Finding the thickness of a film with (100) faces that gives Zr2Ti2NbN5 (C2/m) a chosen mean nearest-neighbour distance

Runs with PBE in Quantum ESPRESSO are used to find the thickness of a film with (100) faces that brings the mean nearest-neighbour distance of Zr2Ti2NbN5 (C2/m) to 2.078 Å, within 0.004 Å. The choice is limited to 4.5, 9.1, 13.6 and 18.2 Å, since runs are possible only there.

The first run, at 4.5 Å, gives 2.025 Å. Too low at the end of the range: the first run leaves only one side to search. Running 13.6 Å next gives 2.101 Å.

The target lies between the results at 4.5 Å and 13.6 Å, so the next run is at 9.1 Å, between them. It gives 2.078 Å. This meets the target of 2.078 Å within the tolerance after three runs.